### How the biaxial strain in the (0001) plane can bring MgZnO2 (P3m1) to a wanted volume per atom

To find out at which biaxial strain in the (0001) plane the volume per atom of MgZnO2 (P3m1) equals 12.41 Å³ to within 0.02 Å³, a series of MACE-MPA-0 calculations was run in MACE. Only the settings -1.5, -0.75, 0, +0.75 and +1.5 % were available for the runs.

The search begins at -1.5 %, where the result is 12.07 Å³.

Physics gives a clear hint here: stretching a crystal usually gives it more volume. With the value too low, the next setting to try was -0.75 %, and it produced 12.17 Å³.

From a linear estimate based on the last two runs, the target should be reached at about +1.05 %. Running at the nearest available setting, +0.75 %, gives 12.34 Å³.

A linear estimate from the last two runs puts the target near +1.37 %, so I chose the nearest available setting, +1.5 %, where the result is 12.42 Å³.

This is close enough to the target of 12.41 Å³, so the search ended after four runs.